**SiO2 (I-42d): finding the biaxial strain in the (100) plane that gives a chosen in-plane stress**

Which biaxial strain in the (100) plane brings the in-plane stress of SiO2 (I-42d) to −1.2 GPa, within 0.2 GPa? Calculations with r2SCAN, carried out in VASP, settle this. Runs are possible at -2.4, -1.2, +1.2 and +2.4 % and at no other setting.

The first run, at +2.4 %, gives 2.4 GPa.

At this stage the value is too high. Because more stretching needs more tensile stress, the search moves to −1.2 %. The result is −1.2 GPa. This lies within the tolerance. The search ends here.